# Biaxial strain in the (0001) plane and the volume per atom of HfZn2SnO6 (R3)

Question: at which biaxial strain in the (0001) plane does the volume per atom of HfZn2SnO6 (R3) reach 11.53 Å³, within 0.02 Å³? Answered by calculations with PBEsol in Quantum ESPRESSO 7.5. Only the settings -2, -1, 0, +1 and +2 % are available for calculation.

First run, at +2 %: 11.66 Å³.

The value is too high. Given that stretching a crystal usually gives it more volume, the appropriate next setting is 0 %. The run with 0 % gives 11.42 Å³.

A straight line through the last two runs reaches the target at about +0.9 %. The nearest available setting is +1 %, which gives 11.54 Å³.

The target is 11.53 Å³, and this result is within the tolerance. Total: three runs.